Target: a mean nearest-neighbour distance of 2.9054 Å (tolerance 0.0040 Å) for K2AuAs (Cmcm), adjusted through the biaxial strain in the (001) plane. Method: PET-MAD-S 1.6, UPET 0.3.1. Calculations are available only at -2, -1, 0, +1 and +2 %.

The search starts at 0 %, with a result of 2.9422 Å. The result is too high. The side of the next step is fixed by the fact that stretching a crystal usually moves its atoms apart, and the run at -2 % gave 2.9055 Å. The deviation from the target of 2.9054 Å is within the tolerance, and the search ends after two runs.